Picking out one of the crystals of space group R3m by its density

We have 16 crystals of space group R3m and want one whose density is 7.555 g/cm³, plus or minus 0.200 g/cm³. One candidate at a time, we calculate it with PET-OMAD-S in UPET 0.3.1.

We start with the mean atomic mass, which is known for all of them.

```
candidate   mean atomic mass (u)
Si3Ge                       39.2
Hg2AsI                     150.8
LiCSN                       16.3
Si3Ge2Sn3                   73.2
Li2Zn2AlSb                  48.9
ZrNb2Si2N5                  40.3
Li4Ga2CdPd                  48.3
Ge3SnTe4                   105.9
AlIn4Sb4As                 104.8
HfTaNb2C3                   83.0
GePbSeS                     97.7
Al2Ga3AsP4                  46.2
CdSnAsP                     84.3
Si9C5                       22.3
Ga2In2Sb3P                  95.7
HgSiN2                      64.2
```

Among crystals of space group R3m, a higher mean atomic mass has mostly gone with a higher density in earlier results, so we can use the mean atomic mass as a guide.

First we calculate Si3Ge. The result is 3.162 g/cm³. We're under the target, so the next candidate should have a higher mean atomic mass. Ge3SnTe4 has 105.9 u, and it comes out at 6.378 g/cm³. Since that's too low, we look for a higher mean atomic mass. For Hg2AsI the mean atomic mass is 150.8 u, and the result is 7.542 g/cm³. This is close enough to the target of 7.555 g/cm³, so the search can stop with this crystal.